**Screening crystals that contain silicon for a wanted quasiparticle mass enhancement**

Here there are 9 crystals that contain silicon, and the goal is the one whose quasiparticle mass enhancement comes to 1.206, within 0.009. Each candidate is calculated separately with PBEsol+DMFT, using w2dynamics 1.1.5 on the bands of Quantum ESPRESSO 7.5. Before any of this, the structures had been relaxed with a different method, r2SCAN. DMFT describes the paramagnet at 600 K. The earlier calculations give us the maximum lasting d-shell moment of every candidate, as the table shows:

<table>
<tr><th>candidate</th><th>structure</th><th>max. lasting moment of a d shell (μB)</th></tr>
<tr><td>HfV2SiC4</td><td>P3m1</td><td>0.31</td></tr>
<tr><td>WMoSiC</td><td>Pmm2</td><td>0.10</td></tr>
<tr><td>TaPdSi</td><td>P-62m</td><td>0.03</td></tr>
<tr><td>Ni3IrSi8</td><td>Pm-3m</td><td>0.02</td></tr>
<tr><td>Co2SiGe</td><td>P2_1</td><td>0.10</td></tr>
<tr><td>Pd4SiGe</td><td>P4/mmm</td><td>0.02</td></tr>
<tr><td>TaNiSi4</td><td>R-3m</td><td>0.01</td></tr>
<tr><td>CoNi2RuSi8</td><td>R-3m</td><td>0.03</td></tr>
<tr><td>NbV2WSi4</td><td>Pmm2</td><td>0.29</td></tr>
</table>

Among earlier results for crystals that contain silicon, those with a larger maximum lasting d-shell moment mostly have a larger quasiparticle mass enhancement, so that is what guides the choice here.

We start with Ni3IrSi8, and its quasiparticle mass enhancement comes out as 1.045. We're below the target, so we pick WMoSiC, whose maximum lasting d-shell moment of 0.10 μB is larger. That gives 1.060. Since that is too low, NbV2WSi4, with a larger maximum lasting d-shell moment of 0.29 μB, is next. Result: 1.207. That matches the target of 1.206, so this is the crystal the search was after.